The target is a band gap of 7.126 eV, within 0.200 eV. There are 10 crystals that contain hafnium to choose from. Each is calculated in turn with HSE06 in VASP. All candidates have a known mean atomic mass. The table gives these values.

```
candidate       structure  mean atomic mass (u)
Zr2HfTiS6O2            C2                  52.8
HfSiSe4          I4_1/amd                  87.1
HfGeN2O                Cc                  59.0
HfIrAs       half-Heusler                 148.5
Ca2HfO4            I4/mmm                  46.1
HfSiO4           I4_1/amd                  45.1
HfSiS4           I4_1/amd                  55.8
HfGeO4           I4_1/amd                  52.5
SrHfO3               R-3c                  62.8
Li2HfF6             P-31m                  34.0
```

Earlier results for crystals that contain hafnium show a trend. Those with a higher mean atomic mass mostly have a smaller band gap. We use this to guide the choice.

We start with Ca2HfO4, which gives 5.113 eV. The result is below the target. The next choice is Li2HfF6, with a lower mean atomic mass of 34.0 u. It gives 9.964 eV. A straight line through the last two results puts the target at a mean atomic mass of about 41.1 u. Of the candidates left, HfSiO4 comes nearest, with 45.1 u. It gives 7.240 eV. This crystal is the one we looked for. The search ends here.